Using VASP with r2SCAN, we calculate the effective hole mass of one candidate at a time until one of the 12 crystals that contain magnesium comes within 0.060 mₑ of 0.281 mₑ. The following table gives the band gap for each candidate, as obtained in earlier calculations.

```
candidate	structure	band gap (eV)
Mg6Zn2Te7Se	Imm2	1.0
Mg8TeSe3S4	P3m1	1.9
Mg8Si3Ge	Pm-3m	0.3
Mg3ZnC4N8	C2	4.3
Mg3Te2Se	C222	1.8
Mg4SnSe3S2	R-3m	1.3
MgTiO3	Cm	3.0
CaMg2N2	P-3m1	2.8
KMgScN2	P-4m2	1.9
MgZnCd2Te4	Cm	1.6
CaMgSe2	P4/mmm	1.9
Mg3Zn2CdS6	Pm	2.7
```

Earlier results for crystals that contain magnesium suggest a trend: a larger band gap usually comes with a larger effective hole mass. The choice of candidates follows this trend.

The first candidate is Mg6Zn2Te7Se, and its effective hole mass comes out as 0.377 mₑ. The result is above the target, so the next candidate should have a smaller band gap. We take Mg8Si3Ge, whose band gap is 0.3 eV, and get 0.240 mₑ. This crystal is the one we were looking for, since its result lies within the tolerance of the target.